Goal of this search: a volume per atom of 20.47 Å³ for AlP (zinc blende), with a tolerance of 0.03 Å³. The setting varied is biaxial strain in the (110) plane. Calculations use MACE-MPA-0 in MACE 0.3.16. We may pick from -0.8, 0, +0.8 and +1.6 %. No other setting can be run.

Run one is at +0.8 %. It yields 20.89 Å³.
Our value is too high. Because stretching a crystal usually gives it more volume, the search moves toward −0.8 %. That run gives 20.47 Å³.
Close enough. The target of 20.47 Å³ is reached, and the search ends after two runs.